Calculations with PBE in VASP serve to find the biaxial strain in the (001) plane at which the mean nearest-neighbour distance of TiVW2N2 (C222_1) equals 2.044 Å within 0.003 Å. Runs could be performed at -3, -2, -1 and 0 % and at no other settings.

The first run, at −2 %, gives 2.049 Å. It is known that stretching a crystal usually moves its atoms apart. As the current value is too high, the next run uses −3 % and gives 2.036 Å. Between the neighbouring settings −3 % and −2 % the value passes through the target of 2.044 Å, but neither result is within the tolerance. Of the two, −2 % comes closest, with 2.049 Å. Interpolating linearly, the target would be reached near −2.4 %.